# Screening crystals that contain carbon for a target shear modulus

This section reports on a search among 10 crystals that contain carbon for one with a shear modulus of 153.66 GPa, with a tolerance of 7.00 GPa. Each candidate is calculated in turn with PBE in the unnamed code. The candidates and their formation energies, as known from earlier calculations, are summarised below.

```
candidate  structure  formation energy (eV/atom)
Ge2C           Fd-3m                       0.849
MoSiC2          P3m1                       0.247
Ta5W2C7         R-3m                      −0.406
ZrTiC2        P4/mmm                      −0.819
Ta3W2C5         Immm                      −0.310
TaMoC2        P4/mmm                      −0.273
Si5GeC6         P3m1                      −0.153
HfWSiC          Pmmm                       0.369
Ge2Sn3C         P3m1                       0.485
Ta4SiC3        Pm-3m                      −0.134
```

For crystals that contain carbon, a higher formation energy has mostly been accompanied by a lower shear modulus in earlier results. This relation is used to direct the search.

The search started from Ta3W2C5, for which the calculated shear modulus is 200.90 GPa.

The last result is too high, so a crystal with a higher formation energy was taken next: Ta4SiC3, with a formation energy of −0.134 eV/atom. It gave 157.08 GPa.

The result matches the target of 153.66 GPa, so this is the crystal that was looked for.